Among 9 crystals that contain indium, we look for a shear modulus of 47 GPa, within 1 GPa. Calculations with PET-MAD-S 1.6 in UPET 0.3.1 handle one candidate at a time.

The following table shows the mean nearest-neighbour distance of each candidate. These values come from earlier calculations.

| candidate | structure | mean nearest-neighbour distance (Å) |
|---|---|---|
| LuAlIn2 | P4/mmm | 3.10 |
| AlInBi2 | R3m | 2.80 |
| Ga3In2As3N2 | C2 | 2.16 |
| Zn2Ga3InTe8 | C2 | 2.66 |
| Al2Ga5InAs8 | Cm | 2.46 |
| In4Sb2AsP | P222 | 2.67 |
| Al2In6Sb2As5P | Imm2 | 2.55 |
| InCu2Au | P4/mmm | 2.76 |
| AlGa4InN6 | P3m1 | 1.95 |

Earlier results for crystals that contain indium show a pattern. Those with a larger mean nearest-neighbour distance mostly have a lower shear modulus. That helps steer the search.

Starting with InCu2Au, we get 31 GPa. That is too low, so the next candidate should have a smaller mean nearest-neighbour distance. The choice is Al2In6Sb2As5P, whose mean nearest-neighbour distance is 2.55 Å. It gives 26 GPa. The guide misleads here. The result for Al2In6Sb2As5P moved away from the target, showing that the mean nearest-neighbour distance is not everything. We keep going. Since the value lay below the target, the next candidate was Al2Ga5InAs8, which has a smaller mean nearest-neighbour distance of 2.46 Å, and its calculation returned 38 GPa. This is below the target. A candidate with a smaller mean nearest-neighbour distance should help, and Ga3In2As3N2 has one, at 2.16 Å. Its result is 47 GPa. This crystal is the one the search was looking for.